For KLaSn2O6 (P4/mmm), the density depends on the strain along [100] under uniaxial stress. The aim is a density of 6.45 g/cm³, within 0.01 g/cm³. We calculate it with SCAN in VASP. Calculations are available only at the following settings: -2.4, -1.2, 0, +1.2 and +2.4 %.

At 0 %, the starting point, the value is 6.37 g/cm³.

The current value is too low. We recall that stretching a crystal usually lowers its density. This points to −2.4 % as the next setting, and the calculation gives 6.45 g/cm³. That value falls within the tolerance, and the search stops here.